## Tuning the mean nearest-neighbour distance of TiCu (P4/nmm) by shear strain between [110] and [001]

At which shear strain between [110] and [001] does TiCu (P4/nmm) reach a mean nearest-neighbour distance of 2.561 Å, within 0.002 Å? We answer this with PET-MAD-S 1.6 calculations in UPET 0.3.1. Any run has to use one of 0, +0.75, +1.5 and +2.25 %.

First, at 0 %: 2.583 Å. Because the first run already sat at one end of the range and came out too high, the search can only move to one side. With +0.75 %, the result is 2.572 Å.

Next, a linear estimate: about +1.50 %. The nearest available setting is +1.5 %, and it gives 2.562 Å. Since this falls within the tolerance, no further run is needed.